At which share of Na replaced by Li does the electronic permittivity of NaCNO (R3m) come to 2.14, within 0.02? We find out with PBE in VASP. Only a fixed set of settings is available: 0, 33.3, 66.7 and 100 %.

We start at 100 %. The result is 2.48. The first run used a setting at one end of the range and gave a value that is too high. Only settings on one side remain. The next run therefore uses 66.7 %, which gives 2.34. Fit a straight line to the last two points. It predicts the target at about 19 %. At 33.3 %, the nearest setting, we obtain 2.21. We draw a straight line through the last two results. It hits the target near 15 %. We run at 0 %, the closest setting, and get 2.14. The result is within the tolerance, so no further run is needed.